# The in-plane stress of TiNbCrN3 (P3m1) as a function of biaxial strain in the (11-20) plane

We ask at which biaxial strain in the (11-20) plane the in-plane stress of TiNbCrN3 (P3m1) reaches -5.255 GPa, within 1.000 GPa, and answer with PBEsol calculations in VASP. Runs are available at -2, -1, +1 and +2 % and at no other setting.

We start at -2 % and obtain -12.015 GPa. It is known that more stretching needs more tensile stress. As the present result is too low, the search continues with -1 % and finds -5.840 GPa. The run at -1 % gives -5.840 GPa, which meets the target of -5.255 GPa. The search takes two runs.